The question addressed is which thickness of a film with (010) faces gives FeCo (Cmmm) a net spin moment per atom of 2.215 μB to within 0.005 μB. The answer comes from a series of PBEsol calculations in VASP. Runs are possible only at the following settings: 4, 8, 11.9 and 15.9 Å.

The search begins at 4 Å, where the calculation gives 2.283 μB.

With the starting setting at the edge of what is available and its result above the target, the search can only proceed in one direction. It moves to 11.9 Å, where the calculation returns 2.189 μB.

The runs at 4 Å and 11.9 Å fall on either side of the target, so 8 Å is tried between them, giving 2.215 μB.

The value is close enough to the target, and the workflow ends the search at this point.

Taken together, the runs described in this section are summarised below in the order in which they were made.

| thickness (Å) | net moment per atom (μB) |
|---|---|
| 4 | 2.283 |
| 11.9 | 2.189 |
| 8 | 2.215 |